Goal: a maximum atomic spin moment of 2.558 μB (tolerance 0.005 μB) for MnFe5Ni6 (P4/mmm), by adjusting the biaxial strain in the (001) plane. Method: PBE in SIESTA. Before these calculations, I relaxed all structures with PBEsol. My runs are restricted to a fixed set of settings, namely -3, -2, -1 and 0 %.

Starting point: 0 %, result 2.629 μB. Because the first result was too high at the extreme setting, only one side of the range is left to search. I took -1 % next and obtained 2.595 μB. From a straight line through the last two runs I expected the target near -2.1 %. The run at -2 %, the nearest setting, gave 2.560 μB. The result lies within the tolerance of the target, so no further runs are needed.

The following table gives each run I performed, in the order in which it was done.

| strain (%) | max. spin moment of an atom (μB) |
|---|---|
| 0 | 2.629 |
| -1 | 2.595 |
| -2 | 2.560 |